### Which strain along [111] under uniaxial stress gives InAs (zinc blende) the mean nearest-neighbour distance we want

The task is to find the strain along [111] under uniaxial stress at which InAs (zinc blende) has a mean nearest-neighbour distance of 2.6874 Å, within 0.0006 Å. I use PBE calculations in CP2K for it. Keep in mind that the setup allows -0.75, 0, +0.75 and +1.5 % and nothing else.

At -0.75 %, the first run comes out at 2.6757 Å. At this point the result is too low, and stretching a crystal usually moves its atoms apart. That points to 0 %, and the run there gives 2.6843 Å. The last step goes the right way but not far enough, so I move on to +1.5 %. It gives 2.6877 Å. That is within the tolerance, and the search stops here. By interpolation between the runs, the value would be exactly 2.6874 Å at about +1.368 %.

I put all the runs described so far into the following table, in the order I made them.

```
strain (%),mean nearest-neighbour distance (Å)
-0.75,2.6757
0,2.6843
1.5,2.6877
```